Selecting from tin-doped crystals for a required substitution energy

Among 11 tin-doped crystals, we search for one whose substitution energy is 1.00 eV within 0.10 eV. The candidates are calculated one by one with PBEsol, using VASP 6.6.1. From earlier calculations, the distance to the site's neighbours of each candidate is already known. The values are listed below.

```
candidate  crystal structure                                                              defect  mean distance to neighbours (Å)
TiNbAl10                P312                                          Sn-doped, cell of 36 atoms                            2.903
In2SbP                 P-4m2                                          Sn-doped, cell of 32 atoms                            2.745
SrTiO3                I4/mcm                                          Sn-doped, cell of 40 atoms                            2.032
SrYPb6                 Fm-3m                                          Sn-doped, cell of 32 atoms                            3.416
Al2InAs3                P3m1  Sn-doped, −1% biaxial strain in the (0001) plane, cell of 24 atoms                            2.644
WP2                   Cmc2_1                                          Sn-doped, cell of 36 atoms                            2.403
AgP2                  P2_1/c                                          Sn-doped, cell of 24 atoms                            2.658
AlMoSi                P3_212                                          Sn-doped, cell of 27 atoms                            2.740
Li2NbBiO6                 R3                                          Sn-doped, cell of 40 atoms                            2.090
Al4GaN5                  R3m                                          Sn-doped, cell of 40 atoms                            2.068
AlP                NiAs type                                          Sn-doped, cell of 72 atoms                            2.628
```

In tin-doped crystals, as earlier results show, the substitution energy mostly decreases as the distance to the site's neighbours becomes larger. This served as our guide in the search. For Sn-doped TiNbAl10, the first candidate, the calculated substitution energy is 0.40 eV. The last result falls short, so we go to Sn-doped In2SbP, where the distance to the site's neighbours is smaller (2.745 Å). The calculation gives 0.76 eV. A linear estimate from the last two results gives a distance to the site's neighbours of about 2.640 Å. The closest remaining candidate is Sn-doped Al2InAs3, at 2.644 Å. It gives 1.47 eV. The next candidate is chosen with a straight line through the last two results, which meets the target at a distance to the site's neighbours of about 2.711 Å. This is closest to Sn-doped AlMoSi (2.740 Å), which gives 1.17 eV. The search is stopped at this point. Taken together, the results and the search rule place the distance to the site's neighbours of the wanted crystal between 2.740 Å and 2.745 Å, with 1.00 eV as the aim. No untried candidate has a distance to the site's neighbours inside that interval. The nearest value we obtained was 1.17 eV, for Sn-doped AlMoSi.